## Search among crystals that contain phosphorus for a target mean nearest-neighbour distance

Which of 11 crystals that contain phosphorus has a mean nearest-neighbour distance of 2.2310 Å, within 0.0200 Å? The mean nearest-neighbour distance is calculated with LDA in the unnamed plane-wave code, one candidate at a time.

The following table gives the known mean atomic mass of each candidate.

| candidate | structure | mean atomic mass (u) |
|---|---|---|
| Lu2GaP3 | P-6m2 | 85.43 |
| Li3PSe2S2 | Fmm2 | 34.23 |
| P4Te3 | R-3m | 72.39 |
| GaAlP2 | Cm | 39.66 |
| Ga3BSbP3 | Pmm2 | 54.33 |
| Al4PN3 | P-43m | 22.62 |
| Ga4Hg11P4Cl16 | C2/m | 90.76 |
| Al2GaP3 | P3m1 | 36.10 |
| YP | rock salt | 59.94 |
| AlB3P4 | P-43m | 22.91 |
| Hg6As3P | R-3m | 145.93 |

Earlier results for crystals that contain phosphorus show that a higher mean atomic mass mostly goes with a larger mean nearest-neighbour distance. This guides the choice of candidates.

1. The search starts with YP, which gives 2.7797 Å.
2. This is too high, so the next candidate has a lower mean atomic mass: Al4PN3, with 22.62 u. It gives 1.9764 Å.
3. Drawing a straight line through the two most recent results points to a mean atomic mass of roughly 34.45 u. Among the candidates left, Li3PSe2S2 lies closest, at 34.23 u, and its calculation returned 2.2188 Å.

This meets the target within the tolerance, so the search ends here with this crystal.